### Finding the pressure that gives ZrTi (CsCl type) a chosen Fermi velocity

The aim is to find the pressure at which the Fermi velocity of ZrTi (CsCl type) reaches 3.44 ×10⁵ m/s, within 0.05 ×10⁵ m/s. Calculations with LDA in ABINIT 10.8.3 answer this. Each crystal structure had first been relaxed using PBE. Only the settings 0, 5, 10 and 15 GPa are accessible in the calculations.

At 5 GPa, the result is 3.30 ×10⁵ m/s. The first value falls below the target. A second run at 10 GPa is needed to find the direction, and it gives 3.54 ×10⁵ m/s. The settings 5 GPa and 10 GPa are adjacent in the available range. The target, 3.44 ×10⁵ m/s, falls between their results. Neither result is within the tolerance, so no setting meets the target. The nearest result comes from 10 GPa and is 3.54 ×10⁵ m/s. Linear interpolation between the two places the target at about 7.9 GPa.